Among 8 crystals that contain germanium, one with a minimum direct gap of 5.19 eV is sought, within 0.20 eV. The candidates are calculated one by one with r2SCAN in VASP 6.6.1.

For every candidate, the mean atomic mass is already available. The list follows.

<table>
<tr><th>candidate</th><th>structure</th><th>mean atomic mass (u)</th></tr>
<tr><td>Zn3Si2GeP6</td><td>C2</td><td>42.57</td></tr>
<tr><td>CaLi2GeO4</td><td>I-42m</td><td>23.82</td></tr>
<tr><td>InCuGeSe4</td><td>I-4</td><td>80.98</td></tr>
<tr><td>CdCu2GeSe4</td><td>I-4</td><td>78.50</td></tr>
<tr><td>Zr3GeO8</td><td>Cmmm</td><td>39.52</td></tr>
<tr><td>Ge3Te2Se</td><td>C2/m</td><td>92.01</td></tr>
<tr><td>Ti2GeSnO8</td><td>P3</td><td>34.59</td></tr>
<tr><td>GeSnO4</td><td>I4_1/a</td><td>42.56</td></tr>
</table>

Candidates are chosen with one trend in mind. In earlier results for crystals that contain germanium, those with a higher mean atomic mass mostly show a smaller minimum direct gap. First, CdCu2GeSe4 is calculated. It gives 0.15 eV. The value is too low. The next crystal, CaLi2GeO4, has a lower mean atomic mass of 23.82 u. The result is 5.17 eV. This crystal is the one that was searched for.